Finding the biaxial strain in the (010) plane that gives Ge4Sn (R3m) a chosen volume per atom

At which biaxial strain in the (010) plane does the volume per atom of Ge4Sn (R3m) reach 25.856 Å³, to within 0.050 Å³? Calculations with GFN1-xTB in tblite are used to find out. Only the settings -1.2, 0, +1.2 and +2.4 % are available for calculation.

The first run, at +2.4 %, gives 26.534 Å³.
The value so far is too high. Since stretching a crystal usually gives it more volume, the next setting to try is 0 %, which gives 25.850 Å³.
Since this is close enough to 25.856 Å³, the search ends at this point.
If we interpolate between the runs, the value of exactly 25.856 Å³ corresponds to about +0.02 %.